# Tuning the lattice parameter a of InN (wurtzite) by share of In replaced by Ga

This study addressed the share of In replaced by Ga required for a lattice parameter a of 3.471 Å in InN (wurtzite), within 0.020 Å. The lattice parameter a was calculated with r2SCAN using VASP. Only the settings 0, 25, 50, 75 and 100 % were available for the calculations.

The search began at 0 %, which gave 3.551 Å. An extreme setting was used first, and its result was too high. This left settings on one side only. Of these, 25 % was calculated next, with a result of 3.461 Å. This met the target of 3.471 Å within the tolerance, completing the search after two runs.